## Matching a target elastic constant C11 among crystals of three elements

Candidates from a set of 10 crystals of three elements are calculated one at a time with PBEsol+D3(BJ) in VASP 6.6.1, until one shows an elastic constant C11 of 84.54 GPa within 2.00 GPa. We collect the volume per atom of the candidates, taken from earlier calculations, in the following table.

```
candidate	volume per atom (Å³)
Cd3PbTe4 (P-43m)	36.017
InCuSe2 (P-4m2)	23.374
ZnCd3Te4 (P-43m)	31.363
ZnCd3Se4 (P-43m)	25.846
In4SbAs3 (P-43m)	28.876
Sr3BiP (Pm-3m)	35.459
Sr3BiAs (Pm-3m)	37.318
Sr3BiN (Pm-3m)	26.663
ZnBeS2 (P-4m2)	16.164
Ga4SbAs3 (P-43m)	23.364
```

We rely on earlier results for crystals of three elements, in which a larger volume per atom mostly accompanies a lower elastic constant C11, to select among the candidates.

A first calculation for ZnBeS2 gives 162.58 GPa.

To bring the value down, we select ZnCd3Te4, whose volume per atom of 31.363 Å³ is larger, and obtain 61.23 GPa.

The last two results place the target at a volume per atom of about 27.867 Å³ on a straight line. Nearest among the remaining crystals is In4SbAs3 (28.876 Å³), which gave 76.34 GPa.

The straight line through the last two results meets the target at a volume per atom of about 27.526 Å³, so Sr3BiN, with 26.663 Å³, comes next. It gives 115.77 GPa.

Search terminated without result. From the results so far and the search rule, the sought crystal should have a volume per atom between 26.663 Å³ and 28.876 Å³. None of the untried candidates falls in this interval. Closest value obtained: 76.34 GPa, for In4SbAs3.